## A search of crystals that contain fluorine for a given Debye temperature

Goal: a Debye temperature of 286 K, within 9 K, among 14 crystals that contain fluorine. Candidates are run singly with LDA in SIESTA.

Mean atomic mass is already known for each candidate:

```
candidate                  mean atomic mass (u)
ZnTlF3 (cubic perovskite)                 65.35
KCoF3 (cubic perovskite)                  31.01
KZnF3 (cubic perovskite)                  32.29
ZnCd2F6 (P-3m1)                           44.91
BaF2 (fluorite)                           58.44
RbAgF3 (cubic perovskite)                 50.07
Ba3SrF8 (Pm-3m)                           54.30
MgAgF3 (cubic perovskite)                 37.83
BaSr3F8 (Pm-3m)                           46.01
KMgF3 (cubic perovskite)                  24.08
MgCd2F6 (P-3m1)                           40.35
Cd2HgF6 (P-3m1)                           59.93
RbMgF3 (cubic perovskite)                 33.35
Cs2CdPbF6 (Fm-3m)                         69.94
```

Earlier results for crystals that contain fluorine mostly pair a higher mean atomic mass with a lower Debye temperature. The next candidate is chosen on that basis.

Starting with KZnF3, the calculated Debye temperature is 472 K. The value is too high. BaF2, whose mean atomic mass is higher at 58.44 u, gives 288 K. The result lies within the tolerance, so the search stops at this crystal.